We want the pressure at which W2MoS9 (Cmmm) has a lattice parameter a of 8.95 Å, give or take 0.01 Å, and find it with PBEsol in the unnamed plane-wave code. Only the settings 0, 1, 2, 3 and 4 GPa are available for runs.

At 3 GPa, the first value obtained is 8.91 Å.

The value so far is too low. Since pressure usually shortens the lattice parameters, the next run moves to 2 GPa, which gives 8.95 Å.

This meets the target of 8.95 Å within the tolerance, so no further runs are needed.